We sought the strain along [11-20] under uniaxial stress at which the volume per atom of Sc2AlAg5 (R-3m) reaches 18.485 Å³, within 0.004 Å³, using MACE-MPA-0 calculations in MACE. Only the settings -3, -2, -1 and 0 % can be computed.

The initial run at 0 % resulted in 18.497 Å³. So far the result is too high. It is known that stretching a crystal usually gives it more volume. The search therefore moves to −2 %. There the value is 18.451 Å³. The target falls between the values at −2 % and 0 %. A run at the intermediate setting −1 % gave 18.476 Å³. No available setting meets the tolerance. The results for −1 % and 0 %, two adjacent settings, lie on either side of 18.485 Å³. The better of these is −1 %, giving 18.476 Å³. Interpolating linearly between them, the target would be reached at about −0.6 %.